Which of 15 crystals that contain oxygen has a maximum atomic orbital moment of 0.016 μB within 0.002 μB? To answer this, the maximum atomic orbital moment was calculated candidate by candidate using PBEsol+SOC in VASP 6.6.1. All crystal structures were relaxed beforehand with HSE06.

The candidates and their maximum atomic spin moments, as obtained in earlier calculations, are as follows.

<table>
<tr><th>candidate</th><th>structure</th><th>max. spin moment of an atom (μB)</th></tr>
<tr><td>SrMnTeO6</td><td>P312</td><td>2.7</td></tr>
<tr><td>Mn2As2O7</td><td>C2/m</td><td>4.5</td></tr>
<tr><td>VSnO4</td><td>Cmmm</td><td>1.0</td></tr>
<tr><td>V2CuO6</td><td>P-1</td><td>0.6</td></tr>
<tr><td>MgVO3</td><td>Cmcm</td><td>1.0</td></tr>
<tr><td>Ba2Al3FeO8</td><td>P3</td><td>3.8</td></tr>
<tr><td>Ba2LuRuO6</td><td>Fm-3m</td><td>1.8</td></tr>
<tr><td>SrMnSO6</td><td>P312</td><td>2.6</td></tr>
<tr><td>MnSnO3</td><td>R-3</td><td>4.5</td></tr>
<tr><td>Ba2LaRuO6</td><td>R-3</td><td>1.9</td></tr>
<tr><td>SrCrO2</td><td>P4/mmm</td><td>3.0</td></tr>
<tr><td>SrMnWO6</td><td>P312</td><td>2.7</td></tr>
<tr><td>Ba2RuBiO6</td><td>Fm-3m</td><td>1.9</td></tr>
<tr><td>Ba2LaRuO6</td><td>P-1</td><td>1.9</td></tr>
<tr><td>BiFeO3</td><td>R3c</td><td>3.6</td></tr>
</table>

Within crystals that contain oxygen, earlier results link a larger maximum atomic spin moment to a smaller maximum atomic orbital moment in most cases. The candidates were chosen on this basis. The search starts with Ba2LuRuO6, which gives 0.044 μB. The result is too high. The next candidate, Mn2As2O7, has a larger maximum atomic spin moment (4.5 μB) and gives 0.000 μB. Connecting the last two results by a straight line gives a maximum atomic spin moment of about 3.5 μB for the target. The next candidate, BiFeO3 (3.6 μB), gives 0.026 μB. A straight line through the last two results puts the target at a maximum atomic spin moment of about 3.9 μB. Of the remaining candidates, Ba2Al3FeO8 (3.8 μB) comes nearest and gives 0.015 μB. This crystal is the one sought, and the search ends after four runs.